For Y2AlInN4 (P3m1), we look for the biaxial strain in the (0001) plane that brings the band gap to 1.17 eV, within 0.01 eV. The runs are done with LDA in SIESTA. All calculations start from structures that had been relaxed with PBEsol. Runs can only be done at -1, -0.5, 0, +0.5 and +1 %. Nothing in between is available.

We start at +1 % and obtain 1.11 eV.

Run 1 was at an end of the available range. The value was too low. The search continues on the one remaining side. Setting 0 % gives 1.23 eV.

Joining the last two results by a straight line gives about +0.50 % for the target. At +0.5 %, the nearest setting, the result is 1.17 eV.

This lies within the tolerance, and the search ends.